Goal: find the share of Pd replaced by Au at which the lattice parameter a of Cu2AgPd3Sn2 (Pm) reaches 5.1614 Å, within 0.0200 Å. We run PBE calculations in VASP 6.6.1. We can run the calculations only at 0, 33.3, 66.7 and 100 %.

We begin with 66.7 %, which yields 5.3165 Å. The result lies above the target. To find out which way to go, we run at 33.3 % and get 5.1495 Å.

The result falls within the tolerance, and the search ends. We interpolate between runs and find that exactly 5.1614 Å corresponds to about 35.7 %.